The aim is to identify, from 14 crystals that contain zinc, a crystal whose formation energy equals −1.73 eV/atom with a tolerance of 0.05 eV/atom. Candidates are calculated one after another with r2SCAN+D3(BJ)-ATM in the unnamed code.

The table below lists the previously known mean atomic mass of each candidate.

\begin{tabular}{lrr}
\hline
candidate & structure & mean atomic mass (u) \\
\hline
MgZnTe2 & Pmc2\_1 & 86.2 \\
Zn4Te3S & Pmm2 & 84.5 \\
MgZn3Cd2O6 & P31m & 45.1 \\
ZnHg2TeS2 & Imm2 & 109.7 \\
Zn3CdSiSnO8 & R3m & 41.7 \\
MgZnAl4O8 & F-43m & 23.3 \\
ZnAg2SnS4 & I-4 & 66.0 \\
MgZn4S5 & Imm2 & 44.6 \\
MgZnH4O4 & C2/m & 15.8 \\
CaMg2ZnCd2Se6 & Cm & 71.1 \\
ZnSn3O4 & P-1 & 60.7 \\
ZnAlNO & Pmc2\_1 & 30.6 \\
Zn8Te2Se3S3 & P3m1 & 69.5 \\
Zn4TeSe3 & P3m1 & 78.3 \\
\hline
\end{tabular}

For crystals that contain zinc, earlier data suggest that the formation energy is mostly higher where the mean atomic mass is higher, which is used to direct the search.

We begin with Zn8Te2Se3S3, for which the formation energy is −0.78 eV/atom. As this exceeds the target, a crystal with a lower mean atomic mass is chosen next: ZnAlNO, with 30.6 u, which gives −1.71 eV/atom. The target is reproduced within the tolerance, and this crystal is accordingly selected.